The band gap of BaHfAl2O6 (R32) as a function of pressure

The aim is to determine at which pressure the band gap of BaHfAl2O6 (R32) reaches 3.21 eV, within 0.01 eV. This is addressed with calculations at the PBE level in GPAW. Calculations are available only at 0, 3, 6 and 12 GPa.

Initially, a run is made at 0 GPa. It returns 3.12 eV.
A value that is too low at the very edge of the range leaves only one direction open. Accordingly, 3 GPa is tried next, with a result of 3.17 eV.
On a linear estimate from the last two points, the target would be met at about 5.4 GPa. A run at 6 GPa, the nearest setting available, gives 3.21 eV.
The run at 6 GPa, giving 3.21 eV, satisfies the target. The search is complete after three runs.

A complete list of the runs, in the order in which they were made, is given in the table below.

| pressure (GPa) | band gap (eV) |
|---|---|
| 0 | 3.12 |
| 3 | 3.17 |
| 6 | 3.21 |